The question is which of 11 crystals that contain silicon has an elastic constant C13 of 105.45 GPa, within 5.00 GPa. The elastic constant C13 is calculated for one candidate at a time with PET-OMat-S in UPET.

Earlier calculations give the formation energy of each candidate. The table lists these values.

```
candidate    structure  formation energy (eV/atom)
Mo2SiN          P4/mmm                       0.444
Li9Si4        P6_3/mmc                      -0.248
Hf2CoPd3Si4      P-4m2                      -0.693
Co4NiSi10         R-3m                      -0.440
Si2Ge2PbC5         R3m                       0.484
Na2Al2SiSb        P4mm                      -0.137
FeNiSi4           R-3m                      -0.350
VSiC2              R3m                       0.068
TaSiSn          P3_212                      -0.024
Si3Sn3P8           P-6                       0.174
HfCoNiSi2        I-4m2                      -0.735
```

Earlier results for crystals that contain silicon show a trend. Those with a higher formation energy mostly have a lower elastic constant C13. This guides the choice of candidate. Candidate one is Mo2SiN. The calculated value is 86.52 GPa. A result that is too low calls for a lower formation energy. The candidate Si3Sn3P8 has 0.174 eV/atom. It yields 31.99 GPa. The calculation for Si3Sn3P8 did not bring the target closer. Clearly the formation energy does not decide alone. The search continues. A result that is too low calls for a lower formation energy. The candidate Co4NiSi10 has -0.440 eV/atom. It yields 117.12 GPa. The linear estimate from the last two results is a formation energy of roughly -0.356 eV/atom. FeNiSi4, with -0.350 eV/atom, is the closest of those left, and its result is 109.21 GPa. With this result the search is complete after four runs. This crystal is the answer.